Among 14 crystals that contain lithium, the aim was to find one with a band gap of 1.73 eV, within 0.20 eV. Each candidate was calculated separately with HSE06 in VASP 6.6.1. For the geometry, structures that had previously been relaxed with PBEsol were used. Before the search began, the mean atomic mass of each candidate was known. It is given below.

```
candidate      structure  mean atomic mass (u)
Li8GeO6              R-3                 14.94
LiAuI2               R3m                114.43
Li2VSe2            P-4m2                 44.55
LiScNCl              R3m                 25.34
Li4La4Si5Ge           Cm                 56.89
Li5NbO5             C2/m                 18.87
LiGaO2          P4_12_12                 27.17
CaLiGaAs2           P3m1                 53.32
LiTa2CuO6            R32                 52.84
Li2AlGaTe2Se2         P1                 65.47
Li2Zn2AsP          P-4m2                 41.76
LiInO2          P4_12_12                 38.44
LiAsF6               R-3                 24.48
LiCr4BiO8          I-4m2                 39.42
```

Among crystals that contain lithium, a higher mean atomic mass had mostly come with a smaller band gap in earlier results, so this trend was followed when picking candidates.

1. The first calculation was for LiInO2, and the result was 3.27 eV.
2. Since the result was above the target, I moved to a higher mean atomic mass and took Li4La4Si5Ge (56.89 u). This gave 0.00 eV.
3. A linear estimate based on the last two results gave a mean atomic mass of about 47.13 u. The closest remaining candidate, Li2VSe2 at 44.55 u, gave 0.00 eV.
4. The value was too low. The next candidate therefore had a lower mean atomic mass: LiCr4BiO8, with 39.42 u, which gave 3.19 eV.
5. This was too high, so a crystal with a higher mean atomic mass was chosen next: Li2Zn2AsP, whose mean atomic mass was 41.76 u. It gave 1.54 eV.

This matched the target of 1.73 eV, and the search was stopped.